The task is to find, among 12 crystals of four elements, one with an effective electron mass of 0.40 mₑ within 0.02 mₑ. Each candidate is calculated in turn with r2SCAN in VASP 6.6.1. The band gap of each candidate is known from earlier calculations:

\begin{tabular}{lr}
\hline
candidate & band gap (eV) \\
\hline
BaHfP2O8 (P-3m1) & 5.139 \\
Sc2Al3InN6 (C2/m) & 2.644 \\
Ca8Bi3PO2 (Amm2) & 1.355 \\
Cs2SnI5Br (I4mm) & 0.552 \\
Mg2CdHg3Te6 (C2) & 0.741 \\
CdCu2SnS4 (I-42m) & 0.314 \\
Y2GaTlO6 (R3) & 2.004 \\
Mg2AlCuSe4 (I-42m) & 1.956 \\
ZnPb3Se2S2 (Cm) & 1.207 \\
AlGa2As2N (I-4m2) & 0.366 \\
Ba2Na2CS (P-6m2) & 0.540 \\
MgCdC2S6 (R-3) & 1.132 \\
\hline
\end{tabular}

Among crystals of four elements, a larger band gap has mostly gone with a larger effective electron mass in earlier results, so the search uses this as a guide.

The search begins with Ba2Na2CS, which gives 0.26 mₑ. To bring the value up, ZnPb3Se2S2 is taken next, since its band gap is larger (1.207 eV). The result is 0.37 mₑ. A straight line through the last two results puts the target at a band gap of about 1.389 eV. Of the crystals left, Ca8Bi3PO2 comes nearest (1.355 eV) and gives 0.26 mₑ. This is a step in the wrong direction: Ca8Bi3PO2 does not follow the rule of thumb, showing that band gap is not the only factor. The search continues. Since the value is too low, the search moves to a larger band gap. The choice is Mg2AlCuSe4 (1.956 eV), which gives 0.18 mₑ. Contrary to expectation, the value for Mg2AlCuSe4 lies further from the target. Clearly more than band gap matters, so the search goes on. Since the value is too low, the search moves to a larger band gap. The choice is Sc2Al3InN6 (2.644 eV), which gives 0.60 mₑ. Next comes Y2GaTlO6, whose band gap of 2.004 eV is nearest to 2.316 eV, where a straight line through the last two results reaches the target. It gives 0.39 mₑ. That matches the target of 0.40 mₑ, and the search stops after six runs.